# Adjustment of biaxial strain in the (001) plane to reach a target volume per atom in Ba2TiSnO6 (P4/mmm)

The aim is to determine at which biaxial strain in the (001) plane the volume per atom of Ba2TiSnO6 (P4/mmm) reaches 13.236 Å³, within 0.010 Å³. This is addressed with calculations at the LDA level in SIESTA 5.4.2. Calculations are available only at -0.5, 0, +0.5 and +1 %.

A first calculation at 0 % yields 13.058 Å³. So far the result is too low. It is known that stretching a crystal usually gives it more volume. The search therefore moves to +1 %, and the result there is 13.242 Å³. This lies within the tolerance, and no further runs are required. Interpolated between the calculated points, exactly 13.236 Å³ would be attained at about +0.967 %.